Finding the strain along [001] under uniaxial stress that gives Al2NiRh (P4/mmm) the right minimum optical phonon frequency

To settle which strain along [001] under uniaxial stress yields a minimum optical phonon frequency of 133 cm⁻¹ for Al2NiRh (P4/mmm), within 1 cm⁻¹, a series of MACE-MPA-0 calculations was run in MACE. Runs are available at -1.2, 0, +1.2 and +2.4 % and at no other settings.

To begin with, a run at +1.2 % gives 127 cm⁻¹.

That is too low, but a single run does not reveal which way to go, so a second run follows at -1.2 %. It gives 133 cm⁻¹. That is within the tolerance, so the search ends there, after two runs.